# The shear modulus across crystals of four elements and the search for a match

Using PET-MAD-S 1.6+D3(BJ) in UPET, we went through 10 crystals of four elements one candidate at a time, looking for one with a shear modulus of 104.6 GPa, within 4.0 GPa. The mean nearest-neighbour distance of each candidate is known from earlier calculations and is listed below.

```
candidate	mean nearest-neighbour distance (Å)
In4SbAs2P (Cm)	2.607
CsLaNF (R3m)	2.645
Ba2ZrSnO6 (P4/mmm)	2.239
Ga3SbAsP (P3m1)	2.428
YSc2InN4 (P2/m)	2.280
Ga6Te4SeS (Cm)	2.483
Ga3In3Sb2N4 (Cm)	2.126
Y2ScInN4 (C2/m)	2.322
Mg3CdSe2S2 (Cm)	2.480
Mg2Cd3HgTe6 (C2)	2.797
```

In earlier results for crystals of four elements, candidates with a larger mean nearest-neighbour distance mostly had a lower shear modulus, so we let the mean nearest-neighbour distance steer the search.

The first candidate is In4SbAs2P, with a shear modulus of 24.4 GPa. This is too low, so we turn to a crystal with a smaller mean nearest-neighbour distance: Ba2ZrSnO6, whose mean nearest-neighbour distance is 2.239 Å. It gives 103.7 GPa. This is close enough to 104.6 GPa to satisfy the tolerance, and we take this crystal as the result.